Screening of crystals of space group R-3m that contain antimony by Young's modulus

The task is to find which of 10 crystals of space group R-3m that contain antimony has a Young's modulus of 68.4 GPa, within 2.0 GPa. The Young's modulus is calculated for one candidate at a time with PET-OMat-S in UPET 0.3.1.

The table below lists the formation energy of the candidates, taken from previous calculations.

```
candidate	formation energy (eV/atom)
In2SbP	0.0223
Na4HgSb2	-0.3698
K5AuSb2	-0.4822
CuSbS2	-0.0953
K4BeSb2	-0.3552
SnSb2Te2Se2	-0.1181
SrHfSb2	-0.7192
Sn6SbAs3	0.1569
Mg6SbAs3	-0.4001
Lu2BiSb	-0.8457
```

Among crystals of space group R-3m that contain antimony, a higher formation energy has in earlier results mostly gone with a lower Young's modulus, and the selection is made accordingly. Starting with K5AuSb2, the result was 17.7 GPa. The result falls short of the target. The next candidate is therefore Lu2BiSb, whose formation energy is lower at -0.8457 eV/atom. Its result was 75.0 GPa. The straight line through the two latest results met the target at a formation energy of about -0.8038 eV/atom, and SrHfSb2, at -0.7192 eV/atom, was the nearest candidate left. It gave 68.1 GPa. SrHfSb2 gives 68.1 GPa, which satisfies the target of 68.4 GPa. This concludes the search, which required three runs.